**Searching crystals of two elements for a wanted elastic constant C44**

Using PET-OMat-S in UPET 0.3.1, we calculate the elastic constant C44 of 13 crystals of two elements one at a time until one comes to 16.49 GPa, within 2.00 GPa.

Before starting, we gather the volumes per atom of the candidates from earlier calculations, as shown in the table below.

| candidate | structure | volume per atom (Å³) |
|---|---|---|
| Gd2O3 | P-3m1 | 14.469 |
| FeCo3 | P-3m1 | 11.044 |
| Ca2Sn | antifluorite | 36.132 |
| Pd2Si | P6_3/mmc | 14.420 |
| Mg2Pd | P6_222 | 19.246 |
| Si3Sn | P3m1 | 23.934 |
| AlPd3 | I4/mcm | 14.934 |
| Si5Sn | P31m | 22.627 |
| PdPb | NiAs type | 22.811 |
| Ni4N | Pm-3m | 10.309 |
| Ti3Zn5 | P4/mmm | 15.321 |
| Sc4Te3 | R-3m | 26.122 |
| Cs2S | antifluorite | 46.473 |

Among crystals of two elements, a larger volume per atom has mostly gone together with a lower elastic constant C44 in earlier results. This helps us decide which candidate to try.

We start with Pd2Si, which gives 55.98 GPa. The result is above the target, so we pick a crystal with a larger volume per atom. Ca2Sn, at 36.132 Å³, gives 18.18 GPa. So this is the crystal in question, and no further candidates need to be checked.